Here is how I found the biaxial strain in the (001) plane at which Sn4Se3S5 (Cm) has a mean nearest-neighbour distance of 2.610 Å, to within 0.001 Å. All runs were done with PET-MAD-S 1.6 in UPET. Runs are possible only at -3, -2, -1 and 0 %, so that is the set of settings to choose from.

The first setting was 0 %, with a result of 2.616 Å. The value so far was too high, and since stretching a crystal usually moves its atoms apart, the next setting had to lie on the side that corrects this. I chose -1 %, which gave 2.610 Å. Since this lies within the tolerance, the search was complete after two runs.